## Finding the pressure that gives Pd4SiGe3 (Pm) a chosen lattice parameter a

The lattice parameter a of Pd4SiGe3 (Pm) is to be brought to 5.60 Å, within 0.01 Å, by a suitable choice of pressure. The calculations use r2SCAN in VASP 6.6.1. Runs are possible at 0, 5, 10 and 20 GPa, and not at any setting in between.

The search starts at 0 GPa, with a result of 5.76 Å. Here the value is too high, and pressure usually shortens the lattice parameters. This points to 10 GPa as the next setting, which yields 5.66 Å.

Drawing a straight line through the two latest points puts the target at roughly 16.0 GPa. At 20 GPa, the nearest available setting, the result is 5.60 Å. This is close enough to the target to fall within the tolerance, and the search finishes with three runs.